## A screen of crystals that contain selenium for a target minimum direct gap

Among 11 crystals that contain selenium, one with a minimum direct gap of 2.0 eV is sought. The tolerance is 0.1 eV. Calculations run one by one with VASP and MS2. These calculations start from structures relaxed with r2SCAN.

The table gives the known mean atomic mass for every candidate.

```
candidate  structure  mean atomic mass (u)
Bi4TeSeO4       Cmmm                 110.6
Al2BiSe4      P4/nnc                  82.7
Cd3Te2Se        Imm2                 111.9
Pb5Te2Se3       R-3m                 152.8
MgIn2Se4       I-42m                  81.4
Pb3Te2Se       P-3m1                 159.3
SiPb2Se4      P2_1/c                 108.3
MgPbSeS        P-6m2                  85.6
MgAl2Se4       I-42m                  56.3
Mg2PbSe2S     Cmc2_1                  74.3
MgCdSeS         P3m1                  61.9
```

This search draws on earlier results for crystals that contain selenium. In those, the minimum direct gap was mostly smaller when the mean atomic mass was higher. The next candidate is chosen accordingly.

The calculation for Mg2PbSe2S comes first. Its minimum direct gap is 2.6 eV. The target is lower. Hence SiPb2Se4 is tried, whose mean atomic mass is higher at 108.3 u. Its value is 2.0 eV. This result meets the target of 2.0 eV. The search ends with this crystal.